## Adjusting biaxial strain in the (0001) plane to reach a chosen density in MnFe2 (CdI2 type)

For MnFe2 (CdI2 type), the density depends on the biaxial strain in the (0001) plane. Runs with LDA in VASP find the biaxial strain in the (0001) plane that gives 9.849 g/cm³, within 0.030 g/cm³. Runs are possible only at -4.5, -3, -1.5 and 0 %.

Run 1 is at 0 %. It gives 9.432 g/cm³.

The value is too low. We know that stretching a crystal usually lowers its density. So we move to -3 %. The result is 9.864 g/cm³.

This is close enough. The search stops.

Interpolation between the runs puts exactly 9.849 g/cm³ at about -2.90 %.